# Finding the biaxial strain in the (0001) plane at which BaTiO3 (R3m) reaches a target band gap

At which biaxial strain in the (0001) plane does the band gap of BaTiO3 (R3m) come to 4.523 eV, within 0.020 eV? This is determined with GLLB-SC in GPAW. The structures had been relaxed with PBE before these calculations. Runs exist for -2.4, -1.2, 0, +1.2 and +2.4 % and for no other setting.

The calculation at 0 % comes first and gives 4.588 eV. The result is above the target. To find the direction, a second run is made at +2.4 %, which gives 4.690 eV. A straight line through the last two runs reaches the target at about −1.5 %. The nearest available setting, −1.2 %, gives 4.516 eV. This is within tolerance of the target, and the search ends.